**Finding a crystal with a chosen effective electron mass among crystals of space group Cm**

Among 12 crystals of space group Cm, we look for an effective electron mass of 0.22 mₑ. Anything within 0.01 mₑ will do. The effective electron mass comes from LDA calculations in CP2K, done for one candidate after another.

Each candidate's band gap is known from earlier calculations. The table lists them.

```
candidate   band gap (eV)
ZnSnO2              1.382
Al2GaInSb4          0.469
MgCdSeS             1.354
Ga3AlAs4            0.634
Cd6Te5Se            0.481
ZnPbSe2             0.335
GaIn2P3             0.633
Mg2GeSnO4           0.795
ZnCdBr2Cl2          2.868
ScAl2InSe6          0.936
Si2GeSn3N8          1.423
AlGa3In2N6          1.198
```

For crystals of space group Cm, past results show a trend. When the band gap is larger, the effective electron mass is mostly larger as well. We let this guide the search.

1. We start with Al2GaInSb4. The result is 0.05 mₑ.
2. To bring the value up, the next candidate has a larger band gap: AlGa3In2N6 (1.198 eV). The result is 0.15 mₑ.
3. Draw a straight line through the last two results. It puts the target at a band gap of about 1.708 eV. Of the candidates left, Si2GeSn3N8 comes nearest, at 1.423 eV. It gives 0.32 mₑ.
4. A linear estimate gives a band gap of about 1.291 eV. We choose MgCdSeS, whose band gap of 1.354 eV is the closest remaining. The calculation gives 0.14 mₑ.
5. Since the value is too low, a crystal with a larger band gap is chosen next. This is ZnSnO2, with 1.382 eV, and it gives 0.22 mₑ.

This crystal is the one we were looking for.